This search looks among 9 antimony-doped crystals that contain oxygen for one whose substitution energy equals 0.864 eV, within 0.100 eV. Candidates are calculated one after the other with r2SCAN+rVV10 in the unnamed plane-wave code.

The following table gives the change in volume per atom of the candidates, as obtained in earlier calculations.

```
candidate	crystal structure	defect	change in volume (%)
PbO2	Pbcn	Sb-doped, cell of 24 atoms	-0.509
PbO	P6_3mc	Sb-doped, cell of 32 atoms	-1.353
Ti3PbO7	P2_1/m	Sb-doped, cell of 44 atoms	-0.811
GeSnO4	Cmmm	Sb-doped, cell of 24 atoms	5.156
Bi2TeO2	I4/mmm	Sb-doped, cell of 25 atoms	0.698
Ti3Pb2O8	C2/m	Sb-doped, cell of 26 atoms	0.520
BiFeO3	R3c	Sb-doped, cell of 40 atoms	2.244
ZrSiO4	I4_1/amd	Sb-doped, cell of 36 atoms	4.211
Ag3SeNO3	R3c	Sb-doped, cell of 32 atoms	0.577
```

Earlier results for antimony-doped crystals that contain oxygen show that those with a larger change in volume per atom mostly have a higher substitution energy. The next candidate is chosen with this in mind.

The first candidate is Sb-doped ZrSiO4, with a calculated substitution energy of 8.535 eV.

The last result exceeds the target, so Sb-doped PbO is calculated next, with a smaller change in volume per atom of -1.353 %. It gives 0.816 eV.

This crystal is the one that was looked for, so the search ends here.